Dependence of the mean nearest-neighbour distance of Nb5S8 (single layer) on biaxial strain in its plane

For Nb5S8 (single layer), the biaxial strain in its plane that gives a mean nearest-neighbour distance of 2.4981 Å within 0.0010 Å is determined with PBE, using VASP. The available settings are limited to 0, +0.8, +1.6 and +3.2 %.

The initial calculation is performed at +1.6 % and yields 2.4858 Å. Because stretching a crystal usually moves its atoms apart, and the value so far is too low, the search was moved to +3.2 %. A value of 2.4982 Å was found. The target of 2.4981 Å is thereby met within the tolerance. No further runs are needed. Exactly 2.4981 Å is estimated, by interpolation, to be reached at about +3.187 %.